**Tuning the density of states near the Fermi level of NbMoTeSe3 (P3m1) by biaxial strain in the (0001) plane**

Which biaxial strain in the (0001) plane gives NbMoTeSe3 (P3m1) a density of states near the Fermi level of 0.780 states/eV per atom within 0.009 states/eV per atom? Calculations with LDA in SIESTA 5.4.2 answer this. The accessible settings are limited to -1.6, -0.8, 0, +0.8 and +1.6 %.

A first calculation at +1.6 % returns 0.594 states/eV per atom. Too low a value from the first run, made at the outermost setting, leaves one side to search. Running +0.8 % next yields 0.625 states/eV per atom. The change was in the right direction but too small, so the next run is at 0 %. It gives 0.670 states/eV per atom. A straight line through the two latest results crosses the target at roughly -1.96 %. With -1.6 % as the nearest available setting, the run gives 0.783 states/eV per atom. This meets the target within the tolerance, which ends the search.